The aim here is a density of 8.02 g/cm³ for GaFe3 (P6_3/mmc), accurate to 0.02 g/cm³, and the setting to vary is the biaxial strain in the (0001) plane. All runs use CHGNet 0.3.0 in the chgnet package. The calculations are limited to a fixed set of settings, namely -1.5, 0, +1.5 and +3 %, and no values in between are available.

The first run, at 0 %, gives 8.15 g/cm³. The value so far is too high. Since stretching a crystal usually lowers its density, the next setting should lie on the side this indicates, and so we take +1.5 %, which gives 8.02 g/cm³. That meets the tolerance, and we can stop after two runs.